**A search of point defects in crystals that contain scandium for a prescribed defect formation energy**

Calculations with PBEsol in VASP are used to find, among 13 point defects in crystals that contain scandium, one with a defect formation energy of 7.531 eV within 0.400 eV. Each calculation treats a single candidate.

For each candidate, the table below gives the outward shift of the neighbours obtained in previous calculations.

<table>
<tr><th>candidate</th><th>crystal structure</th><th>defect</th><th>mean outward shift of neighbours (Å)</th></tr>
<tr><td>Sc3In</td><td>Cu3Au type</td><td>Sc vacancy, cell of 31 atoms</td><td>-0.05</td></tr>
<tr><td>YSc5N6</td><td>P-3m1</td><td>N vacancy (site 2 of 3), cell of 35 atoms</td><td>0.11</td></tr>
<tr><td>ScAl2N3</td><td>Cm</td><td>Al-on-Sc antisite (site 2 of 2), cell of 36 atoms</td><td>-0.14</td></tr>
<tr><td>YScNb2O8</td><td>P2</td><td>Y-on-Nb antisite (6-fold site), cell of 24 atoms</td><td>0.25</td></tr>
<tr><td>ScGa2InO6</td><td>R3</td><td>Ga vacancy (site 1 of 2), cell of 39 atoms</td><td>0.21</td></tr>
<tr><td>Sc2InBiN4</td><td>P4/mmm</td><td>N vacancy (next to 2 In and 4 Sc), cell of 31 atoms</td><td>0.05</td></tr>
<tr><td>ScAlInN3</td><td>P3m1</td><td>In-on-Al antisite, cell of 24 atoms</td><td>0.10</td></tr>
<tr><td>Y3Sc2GaN6</td><td>P3m1</td><td>Sc-on-Y antisite (site 3 of 3), cell of 36 atoms</td><td>-0.07</td></tr>
<tr><td>Sc2AlIn2N5</td><td>R3m</td><td>Al vacancy, cell of 39 atoms</td><td>0.15</td></tr>
<tr><td>ScIr2</td><td>cubic Laves</td><td>Sc vacancy, cell of 23 atoms</td><td>-0.04</td></tr>
<tr><td>YSc4N5</td><td>C2/m</td><td>Sc vacancy (site 2 of 2), cell of 29 atoms</td><td>0.17</td></tr>
<tr><td>Sc2AlGaN4</td><td>I-4</td><td>Sc vacancy (site 2 of 2), cell of 31 atoms</td><td>0.42</td></tr>
<tr><td>Sc2Ta2Al3</td><td>P6/mmm</td><td>Ta-on-Al antisite, cell of 28 atoms</td><td>0.00</td></tr>
</table>

Earlier results for point defects in crystals that contain scandium show that those with a larger outward shift of the neighbours mostly have a higher defect formation energy. This guides the choice of the next candidate.

The first calculation, for the Sc vacancy in YSc4N5, yields a defect formation energy of 9.588 eV. This is too high, so a crystal with a smaller outward shift of the neighbours is taken next: the In-on-Al antisite in ScAlInN3, with an outward shift of the neighbours of 0.10 Å. It gives 3.240 eV. Joining the two most recent results by a straight line indicates an outward shift of the neighbours of about 0.15 Å. Among those left, the Al vacancy in Sc2AlIn2N5 (0.15 Å) lies nearest and gives 7.356 eV. The crystal thus meets the target of 7.531 eV, and no further candidate is examined.